The task is to find the share of As replaced by P at which GaAs (zinc blende) has a density of 4.140 g/cm³, to within 0.060 g/cm³. The density is calculated with PBE in VASP. Keep in mind that the crystal can be computed at 0, 25, 50, 75 and 100 % only.

At 25 %, the first calculation gives 4.830 g/cm³. Too high so far. To learn which way the value moves, we make a second run at 50 %, which gives 4.581 g/cm³. A straight line through the last two runs reaches the target at about 94 %. The nearest available setting is 100 %, which gives 4.012 g/cm³. The target lies between the results at 50 % and 100 %, so the next run is at 75 %, between the two. It gives 4.309 g/cm³. Between the neighbouring settings 75 % and 100 % the result passes the target of 4.140 g/cm³, but neither of them lands within the tolerance. Of the two, 100 % comes closest, giving 4.012 g/cm³. Drawing a straight line between the two results, the target would be reached at about 89 %.